Using FLEUR and PBE, a series of runs was performed on AlInSbP (Pmm2) to locate the strain along [100] under uniaxial stress at which its minimum direct gap equals 0.376 eV within 0.007 eV. Structural relaxation was carried out beforehand with PBEsol, and the resulting structures were used without further change. Results can be obtained at 0, +0.75, +1.5 and +2.25 %, but not at intermediate or further settings.

The first run, at 0 %, gives 0.318 eV.

The value from the first run, taken at an end of the range, was too low. Since the search cannot go further in that direction, it proceeds to +1.5 %, where the value is 0.419 eV.

According to a straight line through the last two values, the target should be met at roughly +0.86 %. The run at +0.75 %, the nearest setting available, gives 0.371 eV.

The result is within the tolerance, so no further runs are needed. The search required three runs in total.